At which pressure does the volume per atom of AlF3 (R-3c) reach 9.5 Å³, within 0.1 Å³? Calculations with PET-MAD-S 1.6+D3(BJ) in UPET 0.3.1 answer this. The data set covers 0, 2.5, 5 and 10 GPa and no other settings.

We start at 0 GPa. This gives 10.5 Å³.

The last value was too high. It is known that pressure lowers the volume per atom. The next run therefore uses 5 GPa, and the result is 9.5 Å³.

This is close enough to 9.5 Å³. The search is complete.